Solving for strain along [11-20] under uniaxial stress: the uniaxial stress of TaVCN (P31m)

At which strain along [11-20] under uniaxial stress does the uniaxial stress of TaVCN (P31m) reach 7.6 GPa, within 0.8 GPa? PET-OMat-S calculations in UPET 0.3.1 answer this. The set of possible settings consists of -1.5, -0.75, +0.75 and +1.5 % and nothing in between.

A first run at −1.5 % returns −8.0 GPa.

The current result is too low. We use the fact that more stretching needs more tensile stress and choose +0.75 % as the next setting. This run gives 3.7 GPa.

A linear estimate puts the target at about +1.50 %. The closest available setting is +1.5 %, which yields 7.4 GPa.

We accept this result, since it falls within the tolerance around the target 7.6 GPa. The search ends after three runs.